The question is at which biaxial strain in the (0001) plane the volume per atom of TiPdGe (P-62m) reaches 15.930 Å³, within 0.009 Å³. I answer it with SevenNet-0 calculations in SevenNet. My calculations are restricted to the settings -1.5, -1, -0.5 and 0 %, so I cannot evaluate any value in between.

My first calculation is at -0.5 %, with a result of 15.909 Å³.

The result so far is too low. Since stretching a crystal usually gives it more volume, I move to 0 %, which gives 15.954 Å³. No available setting meets the tolerance. The target of 15.930 Å³ lies between the results for -0.5 % and 0 %, which are neighbouring settings, but neither result is close enough. The closer of the two is -0.5 %, at 15.909 Å³. A straight line between the two results reaches 15.930 Å³ at about -0.27 %.